**Finding the strain along [010] under uniaxial stress at which ScAlGaInO6 (Cm) reaches a target minimum direct gap**

This section seeks the strain along [010] under uniaxial stress that brings the minimum direct gap of ScAlGaInO6 (Cm) to 2.973 eV, within 0.007 eV. The calculations are done with RPBE in GPAW. All calculations start from structures relaxed earlier with PBEsol. Only the settings -0.8, 0, +0.8 and +1.6 % were available for the runs.

Starting at -0.8 %, the calculation gives 3.056 eV.

A value that is too high at an end of the range leaves just one direction to go. So the search moves to +0.8 %. This run gives 2.968 eV. With this value inside the tolerance, the search is complete after two runs.